### A crystal with the target elastic constant C13 among crystals of space group P6_3/m

I looked for a crystal among 12 crystals of space group P6_3/m with an elastic constant C13 of 22.3 GPa, within 3.0 GPa, calculating the elastic constant C13 for one candidate at a time with PET-MAD-S 1.6 in UPET.

For reference, the candidates and their mean nearest-neighbour distance, known from earlier calculations, are:

\begin{tabular}{lr}
\hline
candidate & mean nearest-neighbour distance (Å) \\
\hline
Si3N4 & 1.73 \\
Nb3Se4 & 2.61 \\
Ti3S4 & 2.43 \\
Sn3As4 & 2.63 \\
BaMo3Te3 & 2.87 \\
Nb3Te4 & 2.80 \\
Sn3N4 & 2.03 \\
Ti4Al3 & 2.72 \\
Ge3N4 & 1.83 \\
Sc3Ru2 & 2.65 \\
Ge3Sb4 & 2.70 \\
Si3As3N & 2.01 \\
\hline
\end{tabular}

To choose among the candidates, I relied on earlier results for crystals of space group P6_3/m: in these, the elastic constant C13 is mostly lower where the mean nearest-neighbour distance is larger.

Starting with Sn3N4, I obtain 71.5 GPa. Since the result exceeds the target, the next candidate has a larger mean nearest-neighbour distance. I took Ge3Sb4 (2.70 Å) and obtained 23.8 GPa. That is within the tolerance of the target, and I stopped the search at this crystal.